Which biaxial strain in the (100) plane gives Pb3O4 (Pbam) a strain normal to the plane of -0.40 %, within 0.08 %, is determined here by calculations with r2SCAN in the unnamed plane-wave code. Runs could be performed at -1.5, -0.75, +0.75 and +1.5 % and at no other settings.

To begin with, a run at +1.5 % gives -0.74 %. The value so far was too low. Since a crystal that is stretched in a plane usually gets thinner across it, the next run moved to -0.75 %, which gave 0.39 %.

On a straight line through the two latest results, the target falls at about +0.82 %, and the run at +0.75 %, the nearest available setting, gives -0.38 %. The result falls within the tolerance, which concluded the search.